RbYS2 (R-3m): reaching a set minimum optical phonon frequency by adjusting shear strain between [11-20] and [0001]

I am looking for the shear strain between [11-20] and [0001] at which the minimum optical phonon frequency of RbYS2 (R-3m) comes to 75 cm⁻¹ (within 1 cm⁻¹), using PBEsol in VASP 6.6.1. I can only run calculations at the following settings: 0, +1.2, +2.4 and +3.6 %.

My first calculation was at 0 %. The result is 78 cm⁻¹.

Since the first value, taken at one end of the available settings, was too high, the remaining candidates all lie on a single side. Next comes +1.2 %, and it gives 75 cm⁻¹. With that, the target of 75 cm⁻¹ is met within the tolerance, after two runs in total.